The question is which biaxial strain in the (0001) plane brings the effective electron mass of YSc2In2N5 (R3m) to 0.553 mₑ, within 0.005 mₑ. It is answered by PBE calculations carried out with VASP. Runs are available at -3, -1.5, 0, +1.5 and +3 % and at no intermediate or further settings.

The first calculation is done at +1.5 % and gives 0.590 mₑ. The first value exceeds the target. To find which way to go, -1.5 % is tried next, which gives 0.540 mₑ. With the target between the results at -1.5 % and +1.5 %, a run at 0 % is made next and gives 0.565 mₑ. The target of 0.553 mₑ lies between the results for -1.5 % and 0 %, which are neighbouring settings, but neither result is within the tolerance. The closest is 0 %, with 0.565 mₑ. A straight line between the two results reaches the target at about -0.7 %.